Finding the biaxial strain in the (010) plane that gives LaScAl2O6 (Imm2) the wanted band gap

We need the biaxial strain in the (010) plane that brings the band gap of LaScAl2O6 (Imm2) to 4.11 eV, within 0.01 eV. Runs are made with r2SCAN in VASP 6.6.1. Structures were not relaxed in these runs. They had been relaxed earlier with PBEsol. Runs are possible at 0, +1.5, +3 and +4.5 % only.

Start at 0 %. Result: 4.24 eV. The first run used a setting at the end of the range. Its result was too high. Only settings on one side remain. The next run uses +3 %. It gives 4.11 eV. The target was 4.11 eV. This result is within the tolerance, so the search stops.